# Which of the crystals of space group Immm comes closest to a target band gap?

Calculations with PBEsol in the unnamed plane-wave code, one candidate at a time, are used to find which of 14 crystals of space group Immm has a band gap of 0.8 eV, within 0.1 eV. The following table gives the known mean atomic mass of each candidate.

```
candidate  mean atomic mass (u)
ZrHf2S6                    71.2
Zr4HfSe10                  88.9
K5NaMnCl8                  37.1
ZrHf2Se6                  102.4
SiGeSn2O8                  38.8
Sr2MnO3                    46.4
Si3SnO8                    27.6
ZrHf2O6                    60.5
NiRh2                      88.2
Sc3Ga2N5                   34.4
Ir3WO8                     74.0
Li2Cu2NCl                  31.7
Ir3SnO8                    68.6
Li2PdO2                    30.5
```

Since earlier results for crystals of space group Immm show the band gap mostly falling as the mean atomic mass rises, we choose candidates with this in mind.

1. A calculation for Li2Cu2NCl comes first and yields 1.7 eV.
2. We are above the target, so we move to Sr2MnO3, with a higher mean atomic mass of 46.4 u. Its result is 0.0 eV.
3. The linear estimate from the last two results is a mean atomic mass of about 39.5 u. We take SiGeSn2O8, whose mean atomic mass of 38.8 u is nearest, and obtain 1.4 eV.

After three runs, the search ends without finding the crystal. The rule we followed and the values already computed point to a mean atomic mass somewhere between 38.8 u and 46.4 u. None of the remaining candidates lies in that window. Of all the results, that of SiGeSn2O8 came closest, at 1.4 eV.